### Which crystal to pick among crystals of space group R3m for a target effective electron mass

We looked for a crystal among 12 crystals of space group R3m whose effective electron mass is 0.266 mₑ, within 0.040 mₑ, calculating one candidate at a time using PBE in VASP. For reference, here is the band gap of every candidate, taken from previous calculations.

```
candidate,band gap (eV)
Y2Sc2GaN5,0.436
ZrTiSn2O6,2.132
Al4Sb2AsP,0.400
Zr2Pt2SiGe,1.253
KAgIBr,2.125
ZnAlInS4,1.304
Sn4TeSeS6,0.316
Al3In2P5,1.380
Mg2Cd2Te3Se,0.717
RbLiTa2O6,2.716
AlGa3InN5,0.792
Cd5Te4Se,0.337
```

Earlier results for crystals of space group R3m show that those with a larger band gap mostly have a larger effective electron mass. This guides the choice of the next candidate.

The search begins with RbLiTa2O6, which gives 0.695 mₑ. Since the value is too high, the next candidate should have a smaller band gap. That is KAgIBr, at 2.125 eV, and it yields 0.285 mₑ. That matches the target of 0.266 mₑ, and the search ends with this crystal.